The density of W5Mo3N8 (C2/m) is to be brought to 13.478 g/cm³, within 0.010 g/cm³, by a suitable choice of strain along [001] under uniaxial stress. The calculations use TPSS in VASP. Runs are possible at -2.4, -1.2, 0, +1.2 and +2.4 %, and not at any setting in between.

The result of the first run, at -1.2 %, is 13.634 g/cm³.

Here the value is too high, and stretching a crystal usually lowers its density. This points to +1.2 % as the next setting, which yields 13.483 g/cm³. This meets the target of 13.478 g/cm³ within the tolerance, and no further runs are needed.